The aim is to find the thickness of a film with (0001) faces at which Ga2O3 (R-3c) has a band gap of 2.879 eV, within 0.020 eV. The band gap is calculated with LDA in Quantum ESPRESSO. Structural relaxation was done separately, with PBEsol, before these calculations. The available settings are limited to 6.7, 9, 11.2 and 13.4 Å.

We start at 6.7 Å, which gives 3.099 eV. With the extreme setting already giving too high a value, only settings in one direction are left to test. Next is 9 Å, with a result of 2.867 eV. The result lies within the tolerance, so the search stops here.